Target: a volume per atom of 15.95 Å³ for BaO2 (I4/mmm), within 0.01 Å³. Setting: strain along [001] under uniaxial stress. Method: PBEsol in the unnamed code. Calculations are available only at -0.75, 0, +0.75 and +1.5 %.

A first run at +0.75 % yields 16.11 Å³. So far the value is too high. The next setting is 0 %, chosen because stretching a crystal usually gives it more volume. It gives 16.03 Å³.

A straight line through the last two runs reaches the target at about -0.75 %. The nearest available setting is -0.75 %. It gives 15.95 Å³. This is within the tolerance of the target, so the search stops.